I looked for the share of Y replaced by Mg at which YB2 (P6/mmm) has a volume per atom of 9.4 Å³, allowing 0.1 Å³ either way, and used PET-OMAD-S in UPET for every run. Runs can be done at 0, 33.3, 66.7 and 100 % and at no other setting.

The search began at 0 %, with a result of 11.8 Å³. Starting from the extreme setting gave a result above the target, so there was only one direction left to go. I moved to 33.3 %, and the result was 11.2 Å³. Since the last step helped but fell short, I moved on to 66.7 %, which gave 10.4 Å³. Closer, but not yet there. Going further, to 100 %, gave 9.5 Å³. Since this lies within the tolerance, no further runs were needed. The search took four runs in total.